**Screening crystals that contain sulfur by band gap**

The task is to find, among 13 crystals that contain sulfur, one with a band gap of 1.09 eV ± 0.04 eV. Candidates are calculated one by one with PBEsol in GPAW 26.7.0.

For all candidates the mean atomic mass is known in advance.

```
candidate,structure,mean atomic mass (u)
Ba2Ca2BiPS,I4mm,90
InAuS2,I-42d,94
Ga2S3,I4_1md,47
GePbSeS3,P1,76
Tl2S,P6_3/mmc,147
YCuSO,R3m,50
In2Sb2Te4SeS,Imm2,109
In2TeS,Fmmm,97
Mg2Cd6Te3Se4S,Cm,91
Na2HgSnTe2S2,Fmm2,86
ZnCd6S7,Cm,69
Na2Mg2CS,P4mm,23
MgAg2SnS4,I-4,61
```

Earlier results for crystals that contain sulfur show that a higher mean atomic mass mostly goes with a smaller band gap. This guides the choice among the candidates. The search starts with In2TeS. The result is 0.00 eV. This is below the target. A candidate with a lower mean atomic mass is needed, and Ga2S3 (47 u) is chosen. It gives 2.45 eV. By a straight line through the last two results, the target lies near a mean atomic mass of 75 u. GePbSeS3 comes closest among the rest (76 u) and gives 0.66 eV. A linear estimate from the last two results gives a mean atomic mass of about 69 u. The nearest remaining candidate is ZnCd6S7, with 69 u. Its result is 1.06 eV. The target is met by ZnCd6S7, with 1.06 eV, after four runs.